We want the pressure at which LaZrNO2 (Pmma) has a lattice parameter c of 5.91 Å, with a tolerance of 0.01 Å. Each run is a PBEsol calculation in VASP 6.6.1. Only the following settings can be used in a run: 0, 2.5, 5 and 10 GPa.

We start at 0 GPa. The result is 6.01 Å.

The next run uses 5 GPa and gives 5.95 Å. This choice follows from two facts: the value so far is too high, and pressure usually shortens the lattice parameters.

A straight line through the last two runs reaches the target at about 8.3 GPa. The nearest available setting is 10 GPa, and it gives 5.91 Å.

The value is close enough to the target of 5.91 Å, so no further run is needed.